Finding the biaxial strain in the (0001) plane that gives SiGe3 (P3m1) a target density

Target: a density of 4.73 g/cm³ ± 0.02 g/cm³ for SiGe3 (P3m1). The setting varied is biaxial strain in the (0001) plane, and each run is an SCAN calculation in VASP. The available settings are limited to -1.5, 0, +1.5 and +3 %.

The first run, at +1.5 %, gives 4.51 g/cm³.

It is known that stretching a crystal usually lowers its density. As the value at this point was too low, -1.5 % was chosen next and returned 4.74 g/cm³. As this is close enough to the target of 4.73 g/cm³, no further runs were needed.